Objective: find the biaxial strain in the (0001) plane at which the minimum direct gap of AlGa2In3P6 (P31m) reaches 0.80 eV within 0.01 eV. Each run is a PBEsol calculation in the unnamed code. Runs are available only at the following settings: -2, -1, 0, +1 and +2 %.

Run 1, at 0 %: 0.96 eV. Result too high. To establish the direction, the next run is at -2 %: 1.04 eV. Reversing direction, the run at +2 % gives 0.80 eV. The tolerance is met. No further runs are made.